Finding the biaxial strain in the (001) plane that gives CoNi2Ge6 (I4/mmm) a chosen density

The question here is at which biaxial strain in the (001) plane the density of CoNi2Ge6 (I4/mmm) reaches 7.196 g/cm³, within 0.007 g/cm³. I answered it with MACE-MPA-0 calculations in MACE. We were limited to runs at -1, -0.5, 0, +0.5 and +1 %.

A first run is made at 0 %. It gives 7.176 g/cm³. So far the result is too low. Since stretching a crystal usually lowers its density, the next setting should be -1 %. The run with -1 % gives 7.251 g/cm³.

A linear estimate from the last two runs puts the target near -0.27 %. The closest setting I can use is -0.5 %. The result there is 7.213 g/cm³. No setting meets the target of 7.196 g/cm³. It falls between the results for -0.5 % and 0 %, which are neighbours. Both results miss the tolerance. The best choice is -0.5 %, which gives 7.213 g/cm³. Linear interpolation puts the target at about -0.27 %.

Here are all the runs in the order they were carried out.

\begin{tabular}{lr}
\hline
strain (\%) & density (g/cm³) \\
\hline
0 & 7.176 \\
-1 & 7.251 \\
-0.5 & 7.213 \\
\hline
\end{tabular}